Target electron affinity of ZnAlPS (R3m) and the thickness of a film with (11-20) faces that yields it

We search for the thickness of a film with (11-20) faces at which the electron affinity of ZnAlPS (R3m) reaches 4.581 eV within 0.030 eV, using PBEsol calculations in VASP. The available settings are limited to 5.7, 9.6, 13.4 and 17.2 Å.

The first run, at 9.6 Å, gives 4.178 eV. The value falls short of the target. To find the direction, we run a second calculation at 13.4 Å, which gives 4.140 eV.

The value moves away from the target. We therefore turn to 5.7 Å, on the opposite side, and obtain 4.583 eV. This value is within the tolerance, which ends the search.

All runs from the procedure above appear in the following table in the order we carried them out.

| thickness (Å) | electron affinity (eV) |
|---|---|
| 9.6 | 4.178 |
| 13.4 | 4.140 |
| 5.7 | 4.583 |